## Locating a target mean nearest-neighbour distance for W5Mo (Cmmm) by scanning the strain along [100] under uniaxial stress

The target is a mean nearest-neighbour distance of 2.7461 Å (within 0.0008 Å) for W5Mo (Cmmm). Calculations with PET-OMat-S in UPET locate the required strain along [100] under uniaxial stress. We considered exclusively the values -3, -2, -1 and 0 %.

At 0 %, the initial calculation yields 2.7519 Å.

Physical reasoning sets the next step: stretching a crystal usually moves its atoms apart. As the value is too high, the search continues at -2 % and obtains 2.7437 Å.

Linear estimation from the last two points suggests about -1.4 %, so -1 % is run next, yielding 2.7477 Å.

No setting meets the tolerance. The target of 2.7461 Å lies between the results for the neighbouring settings -2 % and -1 %, yet neither is close enough. The closest is -1 %, with 2.7477 Å. A straight line between the two results reaches the target at about -1.4 %.